# Selection by formation energy among crystals that contain zirconium

Among 10 crystals that contain zirconium, the one with a formation energy of -0.79 eV/atom, within 0.05 eV/atom, is sought. Candidates are calculated one after another with PET-OMat-S, using UPET 0.3.1. For each candidate, the mean nearest-neighbour distance has been determined in earlier calculations:

| candidate | mean nearest-neighbour distance (Å) |
|---|---|
| Zr2NbCN2 (Immm) | 2.26 |
| ZrIr3 (P6_3/mmc) | 2.78 |
| LiZrSiP (P4/nmm) | 2.56 |
| ZrTi6CrC4 (P-6m2) | 2.24 |
| Zr2HfN3 (P-6m2) | 2.28 |
| Zr3Hf3C2N4 (Pm) | 2.28 |
| ZrTi4N5 (I4/mmm) | 2.10 |
| ZrHfTi2Si8 (C222) | 2.60 |
| Zr3Ta3Pb4 (Amm2) | 2.91 |
| ZrTaSi4 (F222) | 2.61 |

Among crystals that contain zirconium, earlier calculations indicate that those with a larger mean nearest-neighbour distance generally also have a higher formation energy, and the selection was made on this basis. For the first candidate, Zr3Hf3C2N4, the formation energy comes out as -1.57 eV/atom. The value falls short of the target. The next candidate therefore has a larger mean nearest-neighbour distance: ZrTaSi4, at 2.61 Å, which gives -0.49 eV/atom. A straight line through the last two results puts the target at a mean nearest-neighbour distance of about 2.52 Å. Of the remaining candidates, LiZrSiP comes nearest, with 2.56 Å, and gives -0.87 eV/atom. The result lies below the target, so ZrHfTi2Si8, whose mean nearest-neighbour distance is larger at 2.60 Å, is calculated next. It yields -0.50 eV/atom. Within the set of candidates, the search produced no match. According to the results and the rule governing the search, a mean nearest-neighbour distance between 2.56 Å and 2.60 Å would be required. No untried candidate has a value in this interval. The result closest to it was -0.87 eV/atom, for LiZrSiP.